Dependence of the density of MnNiGe (P6_3/mmc) on strain along [1-100] under uniaxial stress

For MnNiGe (P6_3/mmc), we seek the strain along [1-100] under uniaxial stress giving a density of 7.867 g/cm³, with a tolerance of 0.008 g/cm³, from MACE-MPA-0 calculations carried out in MACE. Calculations are available only at -3, -1.5, 0, +1.5 and +3 %.

The calculation at 0 %, the starting point, gives 7.936 g/cm³. It is known that stretching a crystal usually lowers its density. As the result was too high, the search moved to +3 % and obtained 7.851 g/cm³. The target lies between the results at 0 % and +3 %, so the next run is at +1.5 %, which lies between them. It gives 7.892 g/cm³. The search ends unsuccessfully: +1.5 % and +3 % are neighbours whose results enclose 7.867 g/cm³, yet both miss the tolerance. Interpolating linearly gives about +2.4 %. Of the two, +3 % is closer, at 7.851 g/cm³.